## Pressure as a control of the density in Nb4MoN5 (R-3m)

The aim is the pressure that brings the density of Nb4MoN5 (R-3m) to 8.71 g/cm³ within 0.03 g/cm³. The calculations use SevenNet-l3i5 in SevenNet. Calculations are available only at 0, 5, 10 and 20 GPa.

We begin at 0 GPa, which gives 8.19 g/cm³.

The value so far is too low. Since pressure raises the density, the next run used 10 GPa, which gave 8.45 g/cm³.

A straight line through the last two runs reaches the target at about 20.0 GPa. The nearest available setting, 20 GPa, gives 8.72 g/cm³.

The target of 8.71 g/cm³ is thus met within the tolerance, and the search stops here.